This entry determines the thickness of a film with (001) faces at which the mean nearest-neighbour distance of ScP (rock salt) reaches 2.613 Å, within 0.001 Å, using PBE calculations in ABINIT. Of all possible settings, only 8, 10.6, 13.3 and 15.9 Å are covered by calculations.

The first run, at 15.9 Å, gives 2.629 Å. Too high a value at the very first setting, which lies at one end of the range, leaves settings on one side only. Of these, 10.6 Å is tried next and gives 2.617 Å. Moving further in the same direction, to 8 Å, gives 2.613 Å. The search is complete after three runs, since the result lies within the tolerance.